The question was which of 9 crystals that contain silicon had an effective hole mass of 2.2 mₑ, within 0.1 mₑ. We calculated the effective hole mass one candidate at a time, with MS2 in GPAW. We did not relax the structures here. That had been done earlier with PBEsol.

The table shows the minimum direct gap of the candidates, as found in earlier calculations.

```
candidate     structure  minimum direct gap (eV)
Si2N2O           Cmc2_1                    5.430
ZrSiC2           P6_3mc                    1.063
Si3SnC4           P-43m                    1.987
Si6Ge5Sn           P3m1                    0.620
TiNiSi     half-Heusler                    1.414
SiSn3C4           P-43m                    1.834
HfSi2SnO8         I-4m2                    3.416
HfNiSi     half-Heusler                    1.206
SnSiO4            P-4m2                    2.105
```

Among crystals that contain silicon, a larger minimum direct gap had mostly gone with a larger effective hole mass in earlier results. We used this to choose.

The search began with SnSiO4, which gave 1.5 mₑ. Too low. The next candidate needed a larger minimum direct gap. HfSi2SnO8 had 3.416 eV and gave 2.3 mₑ. This was the one. It met the target of 2.2 mₑ, and the search ended after two runs.